Adjusting pressure to reach a target band gap for AgPbBrO (P4/nmm)

Question: at which pressure does the band gap of AgPbBrO (P4/nmm) reach 0.719 eV, within 0.020 eV? Answered with r2SCAN+rVV10 calculations in the unnamed plane-wave code. Calculations can be done at 0, 1, 2, 3 and 4 GPa only.

Run 1 at 2 GPa yields 0.814 eV.

The value is above the target, and the direction is not yet known. Second run at 3 GPa gives 0.912 eV.

Drawing a straight line through the last two results gives about 1.0 GPa. 1 GPa is the nearest setting and yields 0.717 eV.

That lies close enough to the target of 0.719 eV, and the search stops here after three runs.

The table gives every run in the order it was carried out.

| pressure (GPa) | band gap (eV) |
|---|---|
| 2 | 0.814 |
| 3 | 0.912 |
| 1 | 0.717 |